# Setting the lattice parameter a of NbMoSeS3 (P3m1) by varying the pressure

Sought: the pressure that brings the lattice parameter a of NbMoSeS3 (P3m1) to 3.2089 Å, within 0.0030 Å. Each run uses LDA in VASP. The available settings are 0, 1.5, 3 and 6 GPa. No other setting can be run.

The first run, at 0 GPa, gives 3.2362 Å. It is known that pressure usually shortens the lattice parameters. Because the current value is too high, the next run used 3 GPa and obtained 3.2079 Å. This is within the tolerance. The search is complete after two runs.